The candidates are 17 crystals that contain strontium. The goal is a longitudinal speed of sound of 3.471 km/s, within 0.100 km/s. Each candidate is calculated separately with SevenNet-l3i5+D3(BJ) in SevenNet 0.13.0.

For each candidate, the mean nearest-neighbour distance is already known from earlier calculations. The table shows these values.

\begin{tabular}{lr}
\hline
candidate & mean nearest-neighbour distance (Å) \\
\hline
Sr4Se3S (Pm-3m) & 3.083 \\
BaSrHfTiO6 (Pmm2) & 2.126 \\
BaSr3Cl4F4 (I4mm) & 2.712 \\
BaSrSO (R3m) & 2.796 \\
Sr3TaAl3Si2O14 (P321) & 1.818 \\
SrTe (rock salt) & 3.310 \\
SrTi2PbO6 (Amm2) & 2.040 \\
Sr2NbAlO6 (P4/mmm) & 2.089 \\
BaSr3Sn4O8 (P1) & 2.221 \\
Sr2SiCO6 (R32) & 1.649 \\
Sr2ZrTiO6 (Amm2) & 2.076 \\
SrS (rock salt) & 2.995 \\
SrHf2PbO6 (Pmm2) & 2.163 \\
BaSrZr2O6 (Pmm2) & 2.233 \\
BaSrSn2O4 (P2\_1) & 2.221 \\
Sr4SeS3 (Pm-3m) & 3.025 \\
BaSrCl2F2 (Imma) & 2.739 \\
\hline
\end{tabular}

Earlier results for crystals that contain strontium show that those with a larger mean nearest-neighbour distance mostly have a lower longitudinal speed of sound. This guides the choice of candidates.

The first calculation is for SrHf2PbO6. The longitudinal speed of sound is 5.337 km/s. The value is too high. SrS is calculated next, because its mean nearest-neighbour distance of 2.995 Å is larger. The result is 4.947 km/s. The target is lower than this result. The next choice is SrTe, whose mean nearest-neighbour distance is larger, at 3.310 Å. It gives 3.471 km/s. This is the crystal the search was looking for. It was found after three runs.